This search asks which biaxial strain in the (001) plane gives W4Se5S3 (Pm) an in-plane stress of 2.09 GPa, to within 0.40 GPa. Each step is an r2SCAN+D3(BJ) calculation in VASP. Only the settings -1.6, -0.8, +0.8 and +1.6 % are available for calculation.

The search opens at +1.6 % with a result of 4.02 GPa. So far the result is too high, and physics points the way: more stretching needs more tensile stress. The search therefore tries −0.8 % and obtains −2.19 GPa. A linear estimate from the last two results points to about +0.85 %. We run the closest setting, +0.8 %, and get 2.06 GPa. That is within the tolerance, so the search stops here.